# Biaxial strain in the (0001) plane required for a target mean nearest-neighbour distance in ZnGaPS (R3m)

The question was at which biaxial strain in the (0001) plane the mean nearest-neighbour distance of ZnGaPS (R3m) reached 2.319 Å, within 0.001 Å. It was answered with PBEsol calculations in VASP. Runs were available for -1.5, -1, -0.5 and 0 %, and only for these.

Starting at -1 %, the calculation returned 2.323 Å. The result up to this point was too high, and stretching a crystal usually moves its atoms apart. The search accordingly moved to -1.5 %, where the value was 2.318 Å. The result lay within the tolerance of the target, so no further runs were made.